The task is to find the biaxial strain in the (10-10) plane at which Mg (hcp) has a density of 1.77 g/cm³, within 0.01 g/cm³. For this, calculations are made with PBEsol in VASP. For this question, the settings at which runs can be carried out are -1.5, 0, +1.5 and +3 %, and no others.

At 0 %, the first run gives 1.80 g/cm³.

So far the result is too high. It is known that stretching a crystal usually lowers its density. Accordingly, +3 % is tried next, and 1.73 g/cm³ is obtained.

If a straight line is drawn through the last two results, the target is reached at about +1.3 %. The run is made at the nearest available setting, +1.5 %, and gives 1.77 g/cm³.

The target is therefore met within the tolerance, and the search ends here after three runs.